## Selecting, from films with (010) faces, a crystal of given electron affinity

The aim is to identify which of 11 films with (010) faces has an electron affinity of 3.057 eV, to within 0.080 eV. The electron affinity is calculated with HSE06@PBE in GPAW 26.7.0, one candidate at a time. The crystal structures used in these calculations had previously been relaxed with PBEsol. Previous calculations have established the band gap of each candidate. The table below presents these values.

```
candidate,crystal structure,film,band gap (eV)
Al3Ga2AsP4(010),Cm,5.8 Å,1.06
Ga2SiGeO7(010),Cm,8.2 Å,4.64
B4PN3(010),Cm,6.8 Å,3.18
Al2GaP3(010),Imm2,5.8 Å,1.19
GaInN2(010),Cm,5.0 Å,1.66
LiHC2O2(010),P-1,14.1 Å,4.50
Si2CN4(010),P2_1/m,6.9 Å,2.17
YTaO4(010),P2/c,5.4 Å,6.64
PbSO3(010),P2_1/m,8.0 Å,3.72
Si3Ge(010),Imm2,"6.4 Å, H-capped",1.72
AlIn2N3(010),Imm2,5.1 Å,1.23
```

For films with (010) faces, previous results suggest that the band gap and the electron affinity tend to move in opposite directions: those with a larger band gap mostly have a smaller electron affinity. This serves as a guide in the present search.

1. For LiHC2O2(010), the first crystal considered, the electron affinity comes out as 2.795 eV.
2. Since the result falls short of the target, the next candidate is chosen with a smaller band gap. This is B4PN3(010), with a band gap of 3.18 eV, and its calculation yields 3.036 eV.

The deviation from the target lies within the tolerance. This crystal is accordingly the one sought, found after two runs.